**Finding the biaxial strain in the (0001) plane that gives CoNi2Cu2 (R-3m) the wanted volume per atom**

The question here is what biaxial strain in the (0001) plane brings the volume per atom of CoNi2Cu2 (R-3m) to 10.921 Å³, to within 0.010 Å³. Calculations with PET-OMat-S in UPET answer it. The settings we could run are -1.5, -1, -0.5 and 0 %. Nothing in between was computed.

Starting point 0 %, result 11.151 Å³. The value so far is too high. Since stretching a crystal usually gives it more volume, the next run goes to -0.5 %, which gives 11.074 Å³. The last two runs, joined by a straight line, hit the target at roughly -1.49 %. -1.5 % is the nearest setting I can use, and it gives 10.920 Å³. That is within the tolerance, so the search stops here.